Our question is simple to state: what biaxial strain in the (0001) plane brings the maximum zone-centre phonon frequency without LO shift of PdS (NiAs type) to 213.53 cm⁻¹, to within 0.50 cm⁻¹? Calculations with r2SCAN in VASP 6.6.1 will tell us. Runs are available at -2, -1, 0, +1 and +2 % and at no other settings.

Starting at 0 %, the calculation returns 214.75 cm⁻¹. Since the value is too high and one run gives no direction, we probe at −2 %. This gives 224.11 cm⁻¹. The last step went the wrong way, so we go to the other side, to +2 %. This gives 209.31 cm⁻¹. From a linear estimate through the last two runs we get about +0.9 %, so we run at the nearest available setting, +1 %. It gives 212.45 cm⁻¹. This search does not succeed. The neighbouring settings 0 % and +1 % give results on either side of the target of 213.53 cm⁻¹, but both are outside the tolerance. The closer result belongs to +1 %, at 212.45 cm⁻¹. Joining the two results with a straight line, we would expect the target at about +0.5 %.